Among 9 crystals that contain cadmium, we looked for a crystal whose formation energy came to -1.666 eV/atom, to within 0.020 eV/atom, running PBE+D3 in SIESTA 5.4.2 for one candidate at a time.

From earlier calculations we already had the mean nearest-neighbour distance of each candidate, listed below.

| candidate | structure | mean nearest-neighbour distance (Å) |
|---|---|---|
| Mg2CdHg3Te6 | C2 | 2.795 |
| ZnCdTe2 | P3m1 | 2.722 |
| MgZnCd2Te4 | P222_1 | 2.743 |
| MgZn2CdO4 | I4/mmm | 2.106 |
| Zn5CdSeS5 | P3m1 | 2.350 |
| Zn3Cd4Te6Se | Cm | 2.675 |
| ZnCd5Se4S2 | P3m1 | 2.543 |
| CdHgSeS | R3m | 2.581 |
| Mg3CdI2N2 | Cmm2 | 2.288 |

Among crystals that contain cadmium, earlier results showed a larger mean nearest-neighbour distance mostly going with a higher formation energy, and that guided which candidate we picked. The search began with CdHgSeS, at -0.472 eV/atom. That was too high, so the next crystal had a smaller mean nearest-neighbour distance. It was MgZn2CdO4, with 2.106 Å, and it gave -1.674 eV/atom. That matched -1.666 eV/atom, which made this the crystal we had been after.